# Finding a crystal with a wanted mean nearest-neighbour distance among crystals of space group C2

Using MACE 0.3.16 with MACE-MPA-0+D3(BJ), the mean nearest-neighbour distance is calculated for one candidate at a time, to find which of 13 crystals of space group C2 has a value of 1.57 Å, within 0.03 Å.

Before the search starts, the mean atomic mass of each candidate is known. The values are given below.

```
candidate     mean atomic mass (u)
Si2SnCO8                      26.2
Hf2CO6                        51.7
Na4IrRuO6                     40.1
LaLuTa2O8                     67.0
InCuP2O6                      33.6
Si2SnO6                       30.1
Zr3Hf3Ti2O16                  48.4
InAgP2O6                      38.1
InAuP2O6                      47.0
SiPbCl6                       56.0
HfSi2GeO8                     36.3
Ga3AsP2O12                    29.9
Al3InHg2Te8                  115.6
```

Previous results for crystals of space group C2 indicate that the mean nearest-neighbour distance is mostly larger where the mean atomic mass is higher. This relation guided the search.

The first calculation is for InAuP2O6 and gives 1.68 Å. The value is too high. The next choice is therefore Na4IrRuO6, which has a lower mean atomic mass of 40.1 u, and its result is 2.12 Å. The result for Na4IrRuO6 does not follow the rule of thumb and lies further from the target. This means that other things besides the mean atomic mass play a part, and the search goes on. Since the result is above the target, a crystal with a lower mean atomic mass is chosen next. This is Si2SnCO8, whose mean atomic mass is 26.2 u, and it gives 1.57 Å. With this value inside the tolerance, this crystal is the one that was looked for.